**Finding the thickness of a film with (111) faces that gives K2S (antifluorite) a chosen band gap**

For K2S (antifluorite), we look for the thickness of a film with (111) faces at which the band gap equals 2.51 eV within 0.01 eV. Each run uses r2SCAN in VASP. The setting must come from the list 4.3, 8.6, 12.9 and 17.2 Å, as these are the only values at which a run is possible.

We start the search at 17.2 Å, which gives 2.57 eV. An extreme setting starts the search, and its result exceeds the target. This leaves candidates on one side only. Among them, 12.9 Å comes next and gives 2.56 eV. We continue in the same direction, since the last step does not go far enough, and run at 8.6 Å. This gives 2.51 eV. The value falls within the tolerance, which concludes the search.

The table below collects the runs just described and keeps the order in which they were carried out.

| thickness (Å) | band gap (eV) |
|---|---|
| 17.2 | 2.57 |
| 12.9 | 2.56 |
| 8.6 | 2.51 |